Finding the strain along [010] under uniaxial stress that gives Zr2HfNb2N5 (Cm) the transverse strain we want

Which strain along [010] under uniaxial stress gives Zr2HfNb2N5 (Cm) a transverse strain of −0.653 %, to within 0.090 %? We find out by calculating with PBEsol in Quantum ESPRESSO. We can only run calculations at -3, -1.5, +1.5 and +3 %, so those are the settings we have to work with.

Our first try is at +1.5 %, and it comes out at −0.413 %. Right now we are too high. Here the physics helps: a crystal that is stretched in one direction usually shrinks across it. That points us to +3 %, which gives −0.847 %. No setting does the job. The neighbours +1.5 % and +3 % bracket −0.653 %, but both miss the tolerance. Of the two, +3 % gets nearest, with −0.847 %. Interpolating linearly between them, we would hit −0.653 % at about +2.3 %.